Goal: pick, from 13 crystals of three elements, a crystal with a minimum direct gap of 5.43 eV within 0.10 eV. The minimum direct gap comes from PBE0@PBE runs in GPAW 26.7.0, one candidate at a time. Before these runs, PBE relaxes each crystal structure.

The following table gives the mean atomic mass of every candidate.

```
candidate,mean atomic mass (u)
SnSiO4 (C2),35.13
LiTaO3 (R-3c),47.18
Na2SeO4 (Fddd),26.99
KNbO3 (Amm2),36.00
Zr2N2O (P2_1/m),45.29
NbBiO4 (Cmmm),60.98
ZnSn2O5 (Cmcm),47.85
Sn2CO6 (C2),38.38
Li8S3O (Pm-3m),13.97
LiGaO2 (Pna2_1),27.17
Mg3CdS4 (P3m1),39.20
Nb2Pd3S8 (Pbam),58.58
TaNbO5 (Pmn2_1),50.55
```

For crystals of three elements, earlier results link a higher mean atomic mass to a smaller minimum direct gap in most cases, and the search follows this trend. We start with LiGaO2, which gives 5.58 eV. To bring the value down, we pick a crystal with a higher mean atomic mass, SnSiO4 at 35.13 u. It gives 5.44 eV. This crystal meets the target of 5.43 eV, so the search ends after two runs.